Effect of pressure on the mean nearest-neighbour distance of Si5Ge (Pmma)

The pressure is varied until the calculated mean nearest-neighbour distance of Si5Ge (Pmma) comes within 0.0020 Å of 2.3640 Å. All runs use PBE in GPAW 26.7.0. No settings other than 0, 1.5, 3 and 4.5 GPa are accessible to calculation.

At 0 GPa, the first run yields 2.3774 Å. At this stage the result was too high. It is known that pressure usually brings the atoms closer together. Accordingly, the search moved to 1.5 GPa, where the calculated value was 2.3641 Å. This result lies within the tolerance, and the search ended.